# How to find the share of Sn replaced by Ge that gives MgSn3O4 (P2_1/m) a wanted band gap

At which share of Sn replaced by Ge does the band gap of MgSn3O4 (P2_1/m) reach 0.40 eV, within 0.04 eV? We answer this with calculations using PBEsol in VASP. Runs are available at 0, 16.7, 50, 83.3 and 100 % and at no other settings.

Our starting point is 50 %, which gives 0.82 eV. Since the value is too high and one run gives no direction, we probe at 100 %. This gives 1.14 eV. That was the wrong direction. Turning around, we try 0 % and get 0.42 eV. This is within the tolerance of the target, so the search ends here after three runs.